Target: a density of 10.67 g/cm³, within 0.10 g/cm³, among 10 crystals that contain oxygen. Method: PBE in VASP 6.6.1, one candidate per run.

The mean atomic mass of each candidate is already known and is listed below.

```
candidate	structure	mean atomic mass (u)
Cu3O2	P-6m2	45
Mg3ZnO4	Cmmm	25
Be2SO3	P4/mmm	16
HfO2	P2_12_12	70
Y3NbO2	P-4m2	65
Y3NbO2	P4/mmm	65
Zn4SO3	P3m1	43
MgNb2O4	I4/mmm	39
SnO2	Pbcn	50
Al5TeO4	P-3m1	33
```

Earlier results for crystals that contain oxygen show that those with a higher mean atomic mass mostly have a higher density. This guides the choice of the next candidate.

Candidate 1 is Y3NbO2 (P-4m2), giving 5.58 g/cm³. Since the value is too low, the next crystal should have a higher mean atomic mass. The choice is HfO2, at 70 u, and it yields 10.62 g/cm³. With this the search is complete. This crystal meets the target of 10.67 g/cm³ within the tolerance.